Using PBE in PySCF, we calculate the band gap of 11 crystals that contain silicon one at a time until one reaches 0.25 eV, within 0.02 eV. Before these calculations, the crystal structures had been relaxed with r2SCAN.

The following table gives the mean atomic mass, already available for all candidates.

| candidate | structure | mean atomic mass (u) |
|---|---|---|
| Si3Ge4Sn | Pmm2 | 61.69 |
| SiGe | P-6m2 | 50.36 |
| SiSn | wurtzite | 73.40 |
| SiGe4Sn | I-4m2 | 72.89 |
| SiGe2 | I4/mmm | 57.78 |
| SiSn | Pmm2 | 73.40 |
| SiGe | Pmma | 50.36 |
| WSi2 | P6_222 | 80.00 |
| SiSn | NiAs type | 73.40 |
| Hf2SiSnO8 | I-4m2 | 52.65 |
| SiGe | Pmm2 | 50.36 |

Within crystals that contain silicon, earlier results link a higher mean atomic mass to a smaller band gap in most cases, which offers a guide for the search.

The first candidate is Hf2SiSnO8, and its band gap comes out as 3.69 eV. Being above the target, this result leads us to SiSn (wurtzite), which has a higher mean atomic mass of 73.40 u. The calculation returns 0.23 eV. That crystal meets the target within the tolerance, so the search concludes here, having taken two runs.